The aim is to find the biaxial strain in its plane at which MoBr2O2 (single layer) has an ionisation energy of 7.02 eV, to within 0.01 eV. Calculations were carried out with PBE in GPAW. Only the following settings can be computed: -0.5, 0, +0.5 and +1 %.

Starting at -0.5 %, the calculation returns 6.93 eV. The value from the first run, taken at an end of the range, was too low. Since the search cannot go further in that direction, it proceeds to +0.5 %, where the value is 6.99 eV. From a linear estimate based on the last two runs, about +1.00 % is expected to give the target. The calculation is therefore run at +1 % and returns 7.02 eV. This value meets the target within the tolerance, and the search is therefore complete.